Which biaxial strain in the (001) plane brings the mean nearest-neighbour distance of ZrVMoSi6 (P2) to 2.50 Å? We accept results within 0.01 Å. Each run is done with UPET at the PET-MAD-S 1.6 level. The list of possible settings is fixed: -0.8, 0, +0.8 and +1.6 %. Runs at other settings are not possible.

The first run, at 0 %, gives 2.52 Å. The search stands at a value that is too high. It is known that stretching a crystal usually moves its atoms apart. Following that, the next setting is -0.8 %. It gives 2.50 Å. That is close enough to 2.50 Å. We stop after two runs.